# Finding the strain along [100] under uniaxial stress that gives YAl2GaN4 (C2/m) a chosen band gap

We want the band gap of YAl2GaN4 (C2/m) at 3.18 eV, within 0.01 eV. Calculations with HSE06@PBE in GPAW tell us which strain along [100] under uniaxial stress achieves this. Before these calculations, we relax the crystal structures with r2SCAN. We treat the settings as a discrete list: -1, -0.5, 0, +0.5 and +1 %. A run at any value outside this list is not possible.

The first run, at +1 %, gives 3.07 eV. Our first choice is the setting at one end of the range, and the result is too low. Only one side is left to search. We continue with +0.5 %, which gives 3.10 eV.

We fit a straight line to the last two runs and read off about -0.83 %. The run at -1 %, nearest to that, gives 3.17 eV. That value lies close enough to the target, 3.18 eV, and we stop after three runs.